We search for the share of Ca replaced by Cd that brings the electronic permittivity of CaF2 (fluorite) to 2.54 ± 0.03. All runs use PBE in the unnamed code. Calculations can be done at 0, 25, 50, 75 and 100 % only.

A first calculation at 75 % yields 2.69.

This is too high. One run does not show which way to go, so a second run is made at 50 %. It gives 2.53. This value is within the tolerance of the target. The search took two runs in total.